# The density of Pb4Te3Se (R-3m) and the strain along [11-20] under uniaxial stress needed to hit the target

I wanted to find the strain along [11-20] under uniaxial stress at which Pb4Te3Se (R-3m) has a density of 8.017 g/cm³ (tolerance 0.007 g/cm³), so I ran UPET with PET-MAD-S 1.6 at several settings. Runs are possible only at -3, -1.5, 0, +1.5 and +3 %.

My first run, at 0 %, gave 7.941 g/cm³.

The last result was too low, and since stretching a crystal usually lowers its density, -1.5 % was the sensible next setting. That run gave 7.979 g/cm³.

From a linear estimate based on the last two results, the target should lie near -3.0 %. I ran the closest available setting, -3 %, and got 8.019 g/cm³.

This meets the target of 8.017 g/cm³ within the tolerance, and I ended the search after three runs.